For Ga2BiAs (P-4m2), the biaxial strain in the (110) plane was varied to bring the density to 6.524 g/cm³, within 0.008 g/cm³. Each run was an r2SCAN calculation in GPAW. Runs were possible only at the settings -2.25, -1.5, -0.75 and 0 %, so the calculations were limited to these values.

The first run, at -1.5 %, gave 6.586 g/cm³. At this point the value was too high. From physics, stretching a crystal usually lowers its density. Following this, -0.75 % was run next and gave 6.529 g/cm³. Since this lay within the tolerance, no further runs were needed, and two runs had been made in total.